# Tuning the strain normal to the plane of Al2O3 (Pna2_1) by biaxial strain in the (001) plane

I now ask what biaxial strain in the (001) plane brings the strain normal to the plane of Al2O3 (Pna2_1) to 0.6 %, allowing a tolerance of 0.2 %. To find out, I carried out a series of PBEsol calculations in the unnamed code. The available data are limited to the settings -2, -1, +1 and +2 %.

I started the search at +1 %, where the value comes out as -0.7 %. The search has so far produced a value that is too low. As a crystal that is stretched in a plane usually gets thinner across it, the setting to try next is -2 %. Its result is 1.5 %. The straight line through the previous two results meets the target near -0.8 %. I chose -1 % as the closest setting and obtained 0.7 %. With this result inside the tolerance, no further runs are needed. The search took three runs.

I summarise the runs of this section in the table below, keeping the order in which they were done.

```
strain (%)  normal strain (%)
1                        -0.7
-2                        1.5
-1                        0.7
```